We look for the strain along [001] under uniaxial stress at which CaTiO3 (Pnma) has a uniaxial stress of −1.2 GPa. A deviation of up to 0.2 GPa is accepted. Each run is a PBEsol calculation with VASP. Runs can be done at -1, -0.5, +0.5 and +1 % and nowhere else. Any answer has to come from one of these settings.

Run 1 is at +0.5 % and gives 1.2 GPa.

So far the result is too high. From physics, more stretching needs more tensile stress. The next setting is chosen on the side this points to. −0.5 % gives −1.2 GPa.

The result falls within the tolerance. The search is done, with two runs in total.